The task is to determine the pressure that brings the volume per atom of KSi2BO6 (P2_12_12_1) to 11.17 Å³ ± 0.04 Å³, by calculations with PET-OMAD-S+D3(BJ) in UPET. No setting other than 0, 1.5, 3 and 4.5 GPa is available for a run.

The first run, at 0 GPa, gives 11.94 Å³. It is established that pressure lowers the volume per atom. With the value so far too high, the search continues at 3 GPa. The result is 11.41 Å³. The last two runs, joined by a straight line, meet the target near 4.4 GPa. Of the available settings, 4.5 GPa is closest. It gives 11.19 Å³. The target was 11.17 Å³. This result is within the tolerance, so no further run is needed.